Among 10 crystals that contain lead, a crystal with a volume per atom of 31.707 Å³, within 1.000 Å³, was sought. Candidates were calculated one after another using MACE-MPA-0 in MACE 0.3.16. Each candidate is listed below with its mean atomic mass, which was known before the search.

| candidate | structure | mean atomic mass (u) |
|---|---|---|
| Ge7SnPb4 | Cm | 121 |
| BaZrNbPbO6 | P4/nmm | 62 |
| Li2PbSb2O7 | I4/mmm | 48 |
| TlPbI3 | Cmcm | 158 |
| Ge3PbO8 | C2/m | 46 |
| Si7Pb | R3m | 50 |
| Sn4Pb2Se3S3 | P2/m | 102 |
| GePb9 | R3m | 194 |
| TaPbAsO6 | P312 | 62 |
| NaPbO2 | P4/mmm | 66 |

For crystals that contain lead, earlier results indicated that volume per atom mostly rose with mean atomic mass, with a higher mean atomic mass giving a larger volume per atom. Candidates were chosen accordingly.

1. The search began with TaPbAsO6, whose volume per atom came out as 14.341 Å³.
2. Being too low, the value called for a crystal with a higher mean atomic mass. Ge7SnPb4, at 121 u, was chosen and gave 30.159 Å³.
3. The value was too low. The search moved to a higher mean atomic mass with TlPbI3 (158 u), which gave 43.793 Å³.

Outcome of the search: no match. Following the results and the rule used to choose candidates, the mean atomic mass of the wanted crystal was expected to lie between 121 u and 158 u. No untried candidate was in that window. The closest value, 30.159 Å³, came from Ge7SnPb4.